We want to find the biaxial strain in the (0001) plane at which Ga2TeSe (P-6m2) has a strain normal to the plane of 1.012 %, give or take 0.200 %. To get there, we run LDA in CP2K 2026.2. The runs are limited to -2.4, -1.2, +1.2 and +2.4 %, with nothing in between.

We start at +2.4 % and get -2.239 %. We know that a crystal that is stretched in a plane usually gets thinner across it. With the current value too low, the sensible next step is +1.2 %, and that gives -1.191 %. If you draw a straight line through the last two points, it reaches the target near -1.3 %. So we go to -1.2 %, the closest available, and get 1.056 %. This result meets the target within the tolerance, and with three runs made, we're finished.